Task: among 8 crystals that contain arsenic, identify one whose Fermi velocity is 2.928 ×10⁵ m/s to within 0.100 ×10⁵ m/s. The Fermi velocity is obtained with PBE calculations in CP2K 2026.2, one crystal at a time. Before these calculations, the structures were relaxed with PBEsol. Each candidate's mean atomic mass is already available and is listed here.

| candidate | mean atomic mass (u) |
|---|---|
| MnCrAsP (P3m1) | 53.21 |
| GaCuPtAs (P3m1) | 100.82 |
| ZnPtAs2 (R3m) | 102.58 |
| CaTiAsBr (Pmm2) | 60.69 |
| ZnIrAs2 (R3m) | 101.86 |
| ZnCoAsBr (R3m) | 69.78 |
| CoNiSbAs (P3m1) | 78.58 |
| MnPd2As (Heusler) | 85.67 |

For crystals that contain arsenic, earlier results show the Fermi velocity is mostly higher where the mean atomic mass is higher. That points the way. We begin with ZnIrAs2, which gives 5.621 ×10⁵ m/s. Too high. We therefore take ZnCoAsBr, whose mean atomic mass is lower (69.78 u), and obtain 3.505 ×10⁵ m/s. A linear estimate from the last two results gives a mean atomic mass of roughly 61.03 u. The closest remaining candidate is CaTiAsBr, at 60.69 u, which gives 2.862 ×10⁵ m/s. The result agrees with the target of 2.928 ×10⁵ m/s within the tolerance, so this is the crystal sought.